# Searching crystals that contain yttrium for a wanted band gap

We look for a crystal with a band gap of 1.2 eV, within 0.1 eV. There are 14 crystals that contain yttrium to choose from. Each candidate is calculated on its own, with AM05 in VASP 6.6.1. Structure relaxation was a separate step. It used another method, PBE. The table below lists the known mean atomic mass of each candidate.

| candidate | structure | mean atomic mass (u) |
|---|---|---|
| Y2In | P6_3/mmc | 97.54 |
| YNbSi2O8 | I-4 | 30.50 |
| Y2Si3N4O3 | P-42_1m | 30.51 |
| LuYAl2O6 | Imm2 | 41.38 |
| Y4AlPd4Bi | P4/m | 101.73 |
| Y2BiSb | P4/mmm | 127.14 |
| YSc2Al3N6 | Cm | 28.65 |
| YScIn | P3m1 | 82.89 |
| YZnAsO | P4/nmm | 61.30 |
| Y2Cl3 | C2/m | 56.83 |
| YBi | rock salt | 148.94 |
| Y4Bi3Sb | Pm-3m | 138.04 |
| Y2GaInN4 | P-42m | 52.30 |
| YScInN3 | I4mm | 48.45 |

Among crystals that contain yttrium, the band gap is mostly smaller where the mean atomic mass is higher. This is known from earlier results. We choose candidates with it in mind.

Candidate 1 is YNbSi2O8. We get a band gap of 2.7 eV. This is too high. So we pick a crystal with a higher mean atomic mass: YScIn, with 82.89 u. It gives 0.0 eV. The linear estimate for the mean atomic mass is about 59.61 u. No crystal left matches it exactly. YZnAsO comes closest with 61.30 u and gives 1.2 eV. This value is close enough to 1.2 eV. We have found our crystal.